**Nitrogen-doped crystals: search by substitution energy**

We search 11 nitrogen-doped crystals for one with a substitution energy of -2.538 eV, within 0.300 eV, and calculate each candidate in turn with PBEsol in the unnamed plane-wave code.

We start from the change in volume per atom of each candidate, which earlier calculations provide. These values appear in the table below.

```
candidate	crystal structure	defect	change in volume (%)
HfTiO4	P2_1/m	N-doped, cell of 48 atoms	0.3
YPO4	I4_1/amd	N-doped, cell of 36 atoms	0.6
TaSbO5	Pm	N-doped, cell of 28 atoms	0.3
In2FeS4	spinel	N-doped, cell of 28 atoms	-2.9
NbSi3C4	P3m1	N-doped, cell of 32 atoms	-0.6
SnC	P6_3mc	N-doped, cell of 48 atoms	0.3
GdTaO4	C2/c	N-doped, cell of 24 atoms	0.7
Sc2C	CdI2 type	N-doped, cell of 27 atoms	-1.3
MgZnCdO3	P3m1	N-doped, cell of 36 atoms	0.1
TiSiGeSnO8	Imm2	N-doped, cell of 36 atoms	0.6
VB2	P6/mmm	N-doped, cell of 24 atoms	0.6
```

Earlier results for nitrogen-doped crystals show that those with a larger change in volume per atom mostly have a higher substitution energy. We use this to guide the choice.

The first candidate is N-doped VB2, and its substitution energy comes out as 3.333 eV. We need a lower result, so we take N-doped Sc2C, with a smaller change in volume per atom of -1.3 %. The calculation gives -2.724 eV. That makes this crystal the one we want, and we stop here.